We want the biaxial strain in the (001) plane at which GaAlAs2 (Cm) has a mean nearest-neighbour distance of 2.4518 Å, to within 0.0010 Å. The runs below use GFN1-xTB in tblite. For this question, the choice is limited to -1, 0, +1 and +2 %, since those are the only settings at which runs are possible.

A first calculation at 0 % returns 2.4418 Å. The current value is too low, and stretching a crystal usually moves its atoms apart. This points to +1 % as the next setting. The run gives 2.4490 Å.

The last step went the right way but not far enough. Going further, to +2 %, gives 2.4538 Å. The search ends without a match. Settings +1 % and +2 % are adjacent and bracket the target of 2.4518 Å, yet both miss the tolerance. Of the two, +2 % comes closest with 2.4538 Å. Interpolating linearly between them puts the target at roughly +1.6 %.